For Sc2AlN3 (P-3m1), which share of N replaced by Si gives a lattice parameter c of 7.637 Å, within 0.020 Å? Each run is a PET-OMat-S calculation in UPET. The calculations can be done at 0, 3.7, 8.33 and 16.67 % and at no other setting.

The search begins at 3.7 %, with a result of 7.568 Å. The result is below the target. To find the direction, a second run is made at 8.33 %. Result: 7.626 Å. This lies within the tolerance. The search ends.